Data on crystals that contain iron: selection by orbital moment of the most magnetic element

A crystal with an orbital moment of the most magnetic element of 0.059 μB, to within 0.001 μB, is to be found among 14 crystals that contain iron. Each candidate is calculated in turn with PBEsol in GPAW 26.7.0.

Earlier calculations provide the maximum atomic spin moment of every candidate. The values are shown below.

| candidate | structure | max. spin moment of an atom (μB) |
|---|---|---|
| Fe6SiPb | R-3m | 2.4 |
| YFe2Ge2 | I4/mmm | 0.8 |
| TaFe3 | Cu3Au type | 1.1 |
| MnFeIr6 | P4/mmm | 2.4 |
| Fe6SiGe2 | P-62m | 2.2 |
| Fe3Ge | P6_3/mmc | 2.1 |
| Fe2CoPt | I4/mmm | 2.6 |
| Fe2PdPt | Pmmm | 2.8 |
| AlFe3 | Fm-3m | 2.3 |
| TaNbFe6 | P4/mmm | 1.1 |
| Fe6SiSn | R-3m | 2.5 |
| In2Fe4Co | R-3m | 2.4 |
| FeCo2Pt | P4/mmm | 2.7 |
| FeCo | CsCl type | 2.7 |

A trend known from earlier results for crystals that contain iron was used: a larger maximum atomic spin moment mostly goes with a higher orbital moment of the most magnetic element.

1. The first candidate is Fe3Ge, and its orbital moment of the most magnetic element comes out as 0.063 μB.
2. Since the value is too high, a candidate with a smaller maximum atomic spin moment is chosen. TaFe3 (1.1 μB) gives 0.059 μB.

The search ends with TaFe3, which gives 0.059 μB. Two runs were needed.